Searching cadmium vacancies for a wanted defect formation energy

Task: which of 12 cadmium vacancies has a defect formation energy of 4.214 eV, within 0.200 eV? We calculate the defect formation energy with PBE in Quantum ESPRESSO, one candidate at a time. We already know the outward shift of the neighbours of every candidate from earlier calculations:

```
candidate,crystal structure,defect,mean outward shift of neighbours (Å)
ZnCd4Te3S2,R3m,"Cd vacancy (next to 1 S and 3 Te), cell of 29 atoms",-0.3
CdSiN2,R3m,"Cd vacancy, cell of 27 atoms",-0.1
Cd2SeS,P-4m2,"Cd vacancy, cell of 31 atoms",-0.1
CdCuSb,half-Heusler,"Cd vacancy, cell of 23 atoms",-0.1
Zn3CdO4,P3m1,"Cd vacancy, cell of 31 atoms",0.1
Cd4Te2SeS,P3m1,"Cd vacancy (next to 4 Te), cell of 31 atoms",-0.3
CdHgSeS,P3m1,"Cd vacancy, cell of 35 atoms",-0.2
BaAlCdSi2,P3m1,"Cd vacancy, cell of 29 atoms",-1.1
CdCl2,–,"Cd vacancy, sheet, cell of 35 atoms",0.1
Cd8TeSe7,Cm,"Cd vacancy (site 3 of 8), cell of 31 atoms",-0.2
BaCd2Sb2,P-3m1,"Cd vacancy, cell of 29 atoms",0.0
Zn2CdO3,P3m1,"Cd vacancy (site 2 of 2), cell of 35 atoms",0.1
```

Among cadmium vacancies, the defect formation energy is mostly higher where the outward shift of the neighbours is larger. This is known from earlier results. We choose candidates with it in mind.

For the Cd vacancy in BaAlCdSi2, the first candidate, the defect formation energy is 0.175 eV. The result is too low. Next comes a crystal with a larger outward shift of the neighbours. We take the Cd vacancy in ZnCd4Te3S2 (−0.3 Å) and get 2.184 eV. Too low. We move to a larger outward shift of the neighbours and choose the Cd vacancy in Zn3CdO4, whose outward shift of the neighbours is 0.1 Å. The result is 4.198 eV. This value is close enough to 4.214 eV. We have found our crystal.